Finding the right biaxial strain in the (001) plane for a target density of ZnCd2Hg3Te3S3 (Cm)

We want to find the biaxial strain in the (001) plane at which ZnCd2Hg3Te3S3 (Cm) has a density of 6.635 g/cm³, to within 0.008 g/cm³. The calculations use Stillinger-Weber in LAMMPS 22 Jul 2025. Keep in mind that the runs are limited to -1, -0.5, 0, +0.5 and +1 %.

At 0 %, the first result is 6.707 g/cm³. We are too high at the moment. Recall that stretching a crystal usually lowers its density. Following that, we try +1 % next, which gives 6.630 g/cm³. That is within the tolerance, so the search ends here after two runs.